Among 14 mercury-doped crystals, I'm looking for one whose change in volume per atom comes to 3.57 %, within 0.10 %. Method: MACE-MPA-0+D3(BJ) in MACE, one candidate per run. Earlier calculations give the distance to the site's neighbours of every candidate, listed below.

\begin{tabular}{lrrr}
\hline
candidate & crystal structure & defect & mean distance to neighbours (Å) \\
\hline
AlGaIn2O6 & P-6m2 & Hg-doped, cell of 40 atoms & 2.1921 \\
Cu2AgPS4 & I-42m & Hg-doped, cell of 32 atoms & 2.5388 \\
Ga2Tl2TeSe3 & P3m1 & Hg-doped, cell of 32 atoms & 2.6708 \\
GaInSe2 & P-6m2 & Hg-doped, cell of 32 atoms & 2.7315 \\
Al4GaSb5 & R3m & Hg-doped, cell of 40 atoms & 2.7640 \\
NaLiNb2O6 & R3 & Hg-doped, cell of 40 atoms & 2.4328 \\
Sc3Al2GaN6 & Cm & Hg-doped, cell of 24 atoms & 2.2609 \\
Al2In3As5 & R3m & Hg-doped, cell of 40 atoms & 2.6079 \\
Cu3AgO2 & R-3m & Hg-doped, cell of 24 atoms & 2.5100 \\
GaS & P6\_3/mmc & Hg-doped, cell of 32 atoms & 2.5564 \\
AlGa2In3P6 & P3m1 & Hg-doped, cell of 36 atoms & 2.5717 \\
ZnSnTe2 & R3m & Hg-doped, cell of 28 atoms & 2.7923 \\
AlAgS2 & I-42d & Hg-doped, cell of 32 atoms & 2.5308 \\
Al4TeSeS2 & P3m1 & Hg-doped, cell of 32 atoms & 2.6816 \\
\hline
\end{tabular}

Past results on mercury-doped crystals point one way. A larger distance to the site's neighbours usually comes with a smaller change in volume per atom, and that helps decide what to try.

Hg-doped Ga2Tl2TeSe3 goes first and comes out at 0.42 %. That's too low, so next is a crystal with a smaller distance to the site's neighbours: Hg-doped AlGaIn2O6, at 2.1921 Å. It gives 3.60 %. That matches the target of 3.57 %, and the search is done after two runs.